**Selecting one of the crystals of two elements by its band gap**

The aim was to find, among 13 crystals of two elements, a crystal whose band gap is 4.4 eV to within 0.2 eV. Each candidate was calculated separately using HSE06 in VASP 6.6.1. Structural relaxation was carried out separately, with PBEsol, prior to these calculations. Each candidate's mean atomic mass, which was available beforehand, is given below.

```
candidate,mean atomic mass (u)
LiO (P6_3/mmc),11
As4Te3 (C2/m),97
AlAs (wurtzite),51
MnCd2 (P4/mmm),93
SrC2 (C2/c),37
Si3Sn5 (P-43m),85
TiGa12 (Im-3),68
HfC (WC type),95
Al12W (Im-3),39
WAs2 (C2/m),111
CuI (wurtzite),95
TiC (zinc blende),30
CaBr2 (Pnnm),67
```

Earlier results for crystals of two elements show that those with a higher mean atomic mass mostly have a smaller band gap, and this is used to guide the choice of candidates.

The first candidate is MnCd2, with a calculated band gap of 0.0 eV.

That is too low, so the next candidate should have a lower mean atomic mass: TiC, at 30 u. It gave 1.1 eV.

Too low, so LiO was next, as its mean atomic mass of 11 u is lower. The result was 4.5 eV.

This crystal is accordingly the one that was being looked for, and no further candidates need to be examined.